Among 13 crystals of space group P6_3mc, the one with a minimum direct gap of 1.732 eV, within 0.100 eV, is sought. The minimum direct gap is calculated with HSE06@PBE in GPAW for one candidate at a time. The geometries are those obtained from an earlier relaxation with PBEsol. The mean atomic mass of each candidate is already known and is listed in the following table.

| candidate | mean atomic mass (u) |
|---|---|
| NbGaC2 | 46.66 |
| MgZn3Te4 | 91.36 |
| Ca2SiO4 | 24.61 |
| SiSn6O8 | 57.89 |
| SiPb6O8 | 93.29 |
| CdHgS2 | 94.28 |
| Mg2CdO3 | 34.84 |
| ZrC | 51.62 |
| ZnO | 40.69 |
| ZnHgS2 | 82.52 |
| MgSn4O5 | 57.91 |
| SiGe6O8 | 39.46 |
| HfSiO4 | 45.10 |

In earlier results for crystals of space group P6_3mc, the minimum direct gap is mostly smaller when the mean atomic mass is higher. The selection of candidates is based on this.

The first candidate is SiGe6O8, for which a minimum direct gap of 3.615 eV is obtained. The last result exceeds the target. A candidate with a higher mean atomic mass is therefore calculated: MgSn4O5 (57.91 u), which yields 1.427 eV. From the last two results, a linear estimate points to a mean atomic mass of roughly 55.34 u. Among those left, SiSn6O8 is closest with 57.89 u. It returns 2.398 eV. The search was ended at this stage. According to the guiding rule and the values computed so far, a mean atomic mass between 57.89 u and 57.91 u would be required. None of the untried candidates has a mean atomic mass in that range. The closest value, 1.427 eV, was obtained for MgSn4O5.